## Which of the crystals that contain hafnium has the desired mean nearest-neighbour distance

Among 8 crystals that contain hafnium, the task is to identify a crystal whose mean nearest-neighbour distance equals 2.02 Å within 0.03 Å. Each candidate in turn is calculated with mBEEF in VASP.

The mean atomic mass of every candidate is already known and is listed in the following table.

| candidate | structure | mean atomic mass (u) |
|---|---|---|
| Hf3B2 | P4/mbm | 111 |
| Zr2HfTiN2 | Amm2 | 73 |
| Hf5Si3 | P6_3/mcm | 122 |
| Hf6Ta | I4/mmm | 179 |
| HfTaO4 | P-42_1m | 71 |
| Hf2SiGeO8 | I-4m2 | 49 |
| HfTi2NiSi4 | Pm | 56 |
| Hf2Nb4C3 | C2/m | 85 |

The choice was guided by a trend seen in earlier results for crystals that contain hafnium, namely that a higher mean atomic mass mostly comes with a larger mean nearest-neighbour distance.

1. Starting with Hf2SiGeO8, the calculated mean nearest-neighbour distance is 1.75 Å.
2. With the result too low, Zr2HfTiN2 is chosen next for its higher mean atomic mass of 73 u. It gives 2.17 Å.
3. By a linear estimate from the last two runs, the target lies at a mean atomic mass of about 64 u. The calculation for the nearest remaining candidate, HfTaO4 with 71 u, gives 2.03 Å.

This value meets the target within the tolerance, so this crystal is the one being looked for.